I want to know at which biaxial strain in the (001) plane the band gap of Nb2O5 (C2/m) reaches 1.68 eV, within 0.02 eV. I answer this with PBEsol calculations in Quantum ESPRESSO. The available runs cover -3.6, -2.4, -1.2 and 0 % and nothing in between.

At -3.6 % the result is 1.90 eV. My first run used a setting at one end of the available range, and the value came out too high. That left only the settings on one side. I ran -1.2 % next, and it gave 1.73 eV. A linear estimate gives about -0.5 %. The nearest available setting is 0 %, and there the value is 1.64 eV. This search has no successful setting. Between the neighbouring settings -1.2 % and 0 % the result passes the target of 1.68 eV, but neither run lands within the tolerance. I record 0 %, at 1.64 eV, as the closest. A straight line between the two results crosses the target at about -0.5 %.